We look for the biaxial strain in the (001) plane that brings the mean nearest-neighbour distance of GaIn4As4P (I4mm) to 2.7385 Å (tolerance 0.0007 Å), calculating with PBE in VASP. The available settings are 0, +0.75, +1.5 and +2.25 %, and no others.

At 0 %, the result is 2.7415 Å. Too high on the first run, at the edge of the range. Only one direction is left to search. With +0.75 %, the result is 2.7387 Å. So the setting is +0.75 %, giving 2.7387 Å against a target of 2.7385 Å. In total the search took two runs.